## A target volume per atom among crystals that contain lead

One candidate at a time, MACE-MPA-0 calculations in MACE 0.3.16 give the volume per atom of 10 crystals that contain lead, until one reaches 27.0 Å³ within 0.8 Å³. The table below gives the known mean atomic mass for every candidate.

<table>
<tr><th>candidate</th><th>mean atomic mass (u)</th></tr>
<tr><td>CsPbBr3 (cubic perovskite)</td><td>115.96</td></tr>
<tr><td>PbSb2As2O9 (I4/mmm)</td><td>53.18</td></tr>
<tr><td>Ge5Sn2Pb3 (C2)</td><td>122.22</td></tr>
<tr><td>SnPbB2O6 (R-3)</td><td>44.35</td></tr>
<tr><td>Hg2Pb3Te5 (C2/m)</td><td>166.08</td></tr>
<tr><td>Pb2TeSe (P4mm)</td><td>155.24</td></tr>
<tr><td>Zn3PbTe4 (Pm-3m)</td><td>114.22</td></tr>
<tr><td>LaTaPb2O6 (P4/mmm)</td><td>83.03</td></tr>
<tr><td>PbTiO3 (cubic perovskite)</td><td>60.61</td></tr>
<tr><td>Au2PbO4 (I4_1/a)</td><td>95.02</td></tr>
</table>

The choice of candidate follows a trend from earlier results for crystals that contain lead: where the mean atomic mass is higher, the volume per atom is mostly larger as well.

The search starts with SnPbB2O6, which gives 12.5 Å³. With the value too low, Au2PbO4 follows, with a higher mean atomic mass of 95.02 u. It yields 14.6 Å³. The result is too low, so the next candidate has a higher mean atomic mass: Ge5Sn2Pb3, with 122.22 u. It gives 30.7 Å³. The last two results define a straight line that meets the target at a mean atomic mass of about 115.97 u. The nearest remaining candidate, CsPbBr3 at 115.96 u, yields 43.5 Å³. Against expectation, CsPbBr3 moves the result away from the target. Since mean atomic mass does not account for everything, the search proceeds. Since the value is above the target, a crystal with a lower mean atomic mass is chosen next. This is Zn3PbTe4, at 114.22 u, and it gives 27.4 Å³. This crystal meets the target of 27.0 Å³, found after five runs.